We look for the pressure that gives WSe2 (Fm-3m) a shortest interatomic distance of 2.557 Å, to within 0.010 Å. Each run is an r2SCAN calculation in the unnamed code. The choice of settings is fixed. Calculations can be done at -2, -1, 0, 1.8, 4.2, 18, 30, 45 and 60 GPa, and at no other values.

The first run, at 0 GPa, gives 2.712 Å.

Here the result is too high. It is known that pressure usually brings the atoms closer together. Following this, we try 4.2 GPa. It yields 2.681 Å.

Next comes a linear estimate. The last two runs point to about 21.0 GPa. At 18 GPa, the closest setting, the result is 2.607 Å.

By a straight line through the last two points, the target lies at about 27.3 GPa. The run at 30 GPa, the nearest setting, gives 2.557 Å.

That is close enough to 2.557 Å. The search stops after four runs.